We want a crystal among 14 crystals that contain strontium whose minimum optical phonon frequency is 129 cm⁻¹ to within 4 cm⁻¹. Each candidate is calculated separately with r2SCAN in GPAW.

Earlier calculations give the volume per atom of each candidate:

| candidate | volume per atom (Å³) |
|---|---|
| NaSr2SiI (P4mm) | 43.47 |
| SrSi2 (P4_332) | 23.36 |
| SrIn2As2 (P6_3/mmc) | 28.41 |
| SrIn2P2 (P6_3/mmc) | 26.34 |
| SrRh2 (cubic Laves) | 19.18 |
| SrGaSnH (P3m1) | 22.12 |
| SrHCl (P6_3/mmc) | 19.93 |
| SrZnSi3 (I4mm) | 19.34 |
| SrFe2As2 (I4/mmm) | 18.14 |
| SrSi2 (P4_132) | 23.41 |
| SrGa2 (P6/mmm) | 25.86 |
| SrPd2 (cubic Laves) | 20.33 |
| SrGaGeH (P3m1) | 19.30 |
| SrB6 (Pm-3m) | 10.51 |

Among crystals that contain strontium, a larger volume per atom has mostly gone with a lower minimum optical phonon frequency in earlier results, and the search uses this.

The search starts with SrGa2, which yields 82 cm⁻¹. The result lies below the target. A crystal with a smaller volume per atom comes next, SrFe2As2 (18.14 Å³), and gives 111 cm⁻¹. A linear estimate from the last two results places the target near a volume per atom of 13.35 Å³. The closest candidate left is SrB6, at 10.51 Å³, which yields 172 cm⁻¹. The search ends without a match. Based on the results so far and the rule guiding the search, the wanted crystal should have a volume per atom between 10.51 Å³ and 18.14 Å³, but none of the untried candidates falls in that range. The closest result was that of SrFe2As2, at 111 cm⁻¹.